Finding a target band gap among crystals that contain selenium

Calculations in GPAW with HSE06@PBE give the band gap of one candidate at a time. The search covers 11 crystals that contain selenium. The target is 2.889 eV, within 0.070 eV. The geometry was not relaxed here. That step used PBEsol beforehand. The mean atomic mass of each candidate is already known:

| candidate | mean atomic mass (u) |
|---|---|
| Cd3HgTe2SeS (Cm) | 113.0 |
| Mg3SeS2 (P31m) | 36.0 |
| La4Se3SO4 (Cm) | 74.1 |
| Zn6Te3SeS2 (P31m) | 76.5 |
| Cs3RbSe6 (Cm) | 95.8 |
| LiBiTeSe (Pmn2_1) | 105.6 |
| Zn4Be2Te2Se3S (Cm) | 67.0 |
| Na8SeO3 (Pm-3m) | 25.9 |
| Mg5HgTe2Se3S (Cm) | 70.5 |
| ZnCd3Se4 (Pm) | 89.8 |
| Mg5ZnSe6 (C2/m) | 55.1 |

Among crystals that contain selenium, a higher mean atomic mass mostly goes with a smaller band gap. Earlier results show this. We use it to pick the next candidate. First up: La4Se3SO4, with a band gap of 1.406 eV. The value is below the target. Next is Na8SeO3, with a lower mean atomic mass of 25.9 u. It gives 2.884 eV. It meets the tolerance. This crystal is the answer, found after two runs.